We used VASP with PBEsol to work out which pressure gave SrCl2 (fluorite) a minimum optical phonon frequency of 151 cm⁻¹, allowing 1 cm⁻¹ either way. Only the settings 0, 0.5, 1 and 1.5 GPa are admissible for the calculations.

At 0 GPa, the starting point, the calculation gave 141 cm⁻¹.
That first run, at the outermost setting, gave a value that was too low. Nothing lay past it, so we went the other way to 1 GPa, and the result was 151 cm⁻¹.
This was close enough to 151 cm⁻¹, so no further runs were needed.